Search among films with (110) faces for a crystal with a given ionisation energy

Which of 11 films with (110) faces has an ionisation energy of 4.424 eV, within 0.080 eV? I calculate the ionisation energy candidate by candidate with r2SCAN in VASP. Before these calculations, I had relaxed the crystal structures with PBEsol. Earlier calculations give the following band gap for the candidates.

| candidate | crystal structure | film | band gap (eV) |
|---|---|---|---|
| ZrSiSO3(110) | – | 9 Å, S at the surface | 2.47 |
| PtI2(110) | P2_1/c | 10.3 Å | 0.69 |
| Zr3Sn3Te2S10(110) | – | 8 Å, Te at the surface | 0.50 |
| GaCuTe2(110) | I-42d | 6.4 Å | 0.40 |
| GaSb(110) | zinc blende | 13.0 Å | 0.65 |
| ScAlN2(110) | P4/mmm | 10.7 Å | 1.73 |
| YScIn2N4(110) | – | 9 Å, Y at the surface | 0.24 |
| AlSb(110) | zinc blende | 8.7 Å | 0.93 |
| CdTe(110) | zinc blende | 9.2 Å | 1.93 |
| SiC(110) | zinc blende | 13.9 Å, H-capped | 2.04 |
| ScInN2(110) | – | 9 Å, Sc at the surface | 0.43 |

For films with (110) faces, earlier results show the band gap and the ionisation energy mostly rising together: a larger band gap, a higher ionisation energy. I choose the candidates with this in mind.

I start with AlSb(110). Its ionisation energy comes out as 5.106 eV.

Since the result exceeds the target, I choose GaCuTe2(110), with a smaller band gap of 0.40 eV. It yields 5.089 eV.

With the result above the target, I go to a smaller band gap and calculate YScIn2N4(110) (0.24 eV). It gives 3.296 eV.

Outcome: no crystal found. The window for the band gap set by the results and the search rule runs from 0.24 eV to 0.40 eV, and I have no untried candidate inside it. Closest result: GaCuTe2(110), 5.089 eV.